To establish the share of N replaced by P at which the mean nearest-neighbour distance of WN (WC type) equaled 2.2140 Å to within 0.0100 Å, a series of mBEEF calculations was run in VASP. Only the settings 0, 33.3, 66.7, 83.3 and 100 % were available for the calculations.

We started at 100 % and obtained 2.4370 Å. An extreme setting was used first, and its result was too high. This left settings on one side only. Of these, 83.3 % was calculated next, with a result of 2.3592 Å. A straight line through the last two runs reached the target at about 52 %. The nearest available setting, 66.7 %, gave 2.3523 Å. Continuing in the same direction beyond the last setting, a run at 33.3 % gave 2.2413 Å. Since the last change was in the correct direction but too small, we continued to 0 % and obtained 2.1803 Å. No available setting met the target. The target of 2.2140 Å lay between the results for 0 % and 33.3 %, which are neighbouring settings, but neither result fell within the tolerance. The closest was 33.3 %, with 2.2413 Å. Linear interpolation between the two results placed the target at about 18 %.